### Search over biaxial strain in the (0001) plane for a set mean nearest-neighbour distance of Pt2Si (P-62m)

Goal for Pt2Si (P-62m): find the biaxial strain in the (0001) plane that gives a mean nearest-neighbour distance of 2.3797 Å, to within 0.0030 Å. Runs are done in the unnamed plane-wave code at the PBEsol level. We can set up runs at -4.5, -3, -1.5 and 0 % and at no other setting.

Starting at 0 %, the calculation gives 2.4173 Å.

So far the value is too high. Known from physics: stretching a crystal usually moves its atoms apart. Next run uses −3 % and gives 2.3782 Å. Target reached, and the search ends after two runs.